**Matching a wanted band gap within a set of crystals of space group Cmc2_1**

Which of these 15 crystals of space group Cmc2_1 has a band gap of 1.58 eV, within 0.20 eV? To find out, we calculate the band gap candidate by candidate, with PBE in GPAW 26.7.0. We take the crystal structures as relaxed earlier with PBEsol.

The following table shows the mean atomic mass for all candidates, taken as known.

| candidate | mean atomic mass (u) |
|---|---|
| ScIn2N3 | 52.8 |
| TaAlO4 | 45.3 |
| NaGe2N3 | 35.0 |
| Rb2Se3 | 81.6 |
| Li2FeSe3 | 51.1 |
| Cs2Se3 | 100.5 |
| Sr2Nb2O7 | 43.0 |
| K2Se3 | 63.0 |
| MnS | 43.5 |
| Li2GeO3 | 22.4 |
| Ge2As2O | 62.2 |
| LiSnSb | 82.5 |
| Cs2LiVO4 | 48.5 |
| Ti2N2O | 27.9 |
| AlGaInN3 | 42.3 |

In earlier results for crystals of space group Cmc2_1, crystals whose mean atomic mass is higher mostly have a band gap that is smaller. This gives us a reasonable order in which to try the candidates.

For K2Se3, the first crystal we calculate, the band gap is 0.67 eV. Since the value is too low, the next candidate should have a lower mean atomic mass. We take Cs2LiVO4, with 48.5 u, which gives 3.99 eV. A linear estimate gives a mean atomic mass of about 59.0 u. Among the remaining candidates, Ge2As2O comes closest at 62.2 u. It gives 0.53 eV. The last two results give a linear estimate. The target should lie at a mean atomic mass of about 58.0 u. Among those left, ScIn2N3 is closest at 52.8 u. It yields 1.59 eV. With this, the target of 1.58 eV is met, and the search among the crystals ends.